This section describes a search for the pressure that brings the volume per atom of RbCl (rock salt) to 33.553 Å³, within a tolerance of 0.100 Å³. All runs used r2SCAN in VASP 6.6.1. Only the settings 0, 0.5, 1 and 1.5 GPa are accessible in these calculations.

The search begins at 0 GPa, with a result of 36.116 Å³. Our value is too high. We know that pressure lowers the volume per atom, so the next setting to try is 0.5 GPa, and it yields 35.136 Å³. The linear estimate based on the last two runs is about 1.31 GPa. At 1.5 GPa, the nearest setting available, the result is 33.561 Å³. This is within the tolerance, so the search is complete.